The task is to find, among 16 crystals that contain titanium, a crystal whose elastic constant C12 is 52.89 GPa to within 6.00 GPa. Each candidate is calculated separately using MACE with MACE-MPA-0.

The table below gives the volume per atom of each candidate, as known from earlier calculations.

```
candidate             volume per atom (Å³)
Ti12In2TlSn (P-6m2)                   18.1
ZrTi3CrN5 (I4mm)                      10.1
ZrTiNbN3 (P3m1)                       10.9
CeTi2Ge2Sb (P4mm)                     21.4
Ti7Al4Ru3 (P4mm)                      15.7
MgTiPd2 (P4/mmm)                      16.3
TiWSiC (R3m)                          12.9
Ti2Pt (antifluorite)                  19.0
TiRh3 (Cu3Au type)                    14.4
TiNb4CN4 (P3m1)                       10.9
TiAlCuIr (F-43m)                      14.2
Ti4Au3Ir (P4/mmm)                     16.7
TiNi (CsCl type)                      13.7
SrTiNi2Sb2 (R3m)                      21.7
TiCu2 (P6/mmm)                        13.6
Ti5Al6Rh (P4/mmm)                     15.8
```

Earlier results for crystals that contain titanium indicate that the elastic constant C12 tends to be lower when the volume per atom is larger, so I chose candidates with this in mind.

The first calculation, for TiNi, gives 134.70 GPa.

Above target, so the next candidate is Ti2Pt, with a larger volume per atom of 19.0 Å³. It gives 94.69 GPa.

The value is above the target. I therefore chose SrTiNi2Sb2, with its larger volume per atom of 21.7 Å³, and got 53.31 GPa.

This crystal meets the target of 52.89 GPa, and I stopped the search here.